Finding the strain along [0001] under uniaxial stress at which Cd5Se2S3 (R3m) reaches a wanted mean nearest-neighbour distance

Using UPET with PET-MAD-S 1.6, we search for the strain along [0001] under uniaxial stress at which the mean nearest-neighbour distance of Cd5Se2S3 (R3m) equals 2.570 Å, allowing 0.001 Å. Runs can be performed at -0.75, 0, +0.75 and +1.5 %, but not at any intermediate setting.

A first run at 0 % gives 2.573 Å.

The value we have is too high, and stretching a crystal usually moves its atoms apart. This places the next run at -0.75 %, which returns 2.570 Å. That result meets the target of 2.570 Å within the tolerance, and we stop after two runs.